**Tuning the density of NiPtGe2 (Pmn2_1) by strain along [001] under uniaxial stress**

The aim was to find the strain along [001] under uniaxial stress at which the density of NiPtGe2 (Pmn2_1) reached 10.614 g/cm³, within 0.006 g/cm³. This was done with PBE calculations in VASP 6.6.1. Runs were possible at 0, +1, +2 and +3 % and at no intermediate or further settings.

The search began at 0 %, which gave 10.734 g/cm³. The value so far was too high. Since stretching a crystal usually lowers its density, the next run used +2 %, which gave 10.655 g/cm³. A linear estimate from the last two runs put the target at about +3.0 %, so the next run was made at the nearest available setting, +3 %. It gave 10.615 g/cm³. That value was close enough to 10.614 g/cm³, and no further runs were made. In total the search took three runs.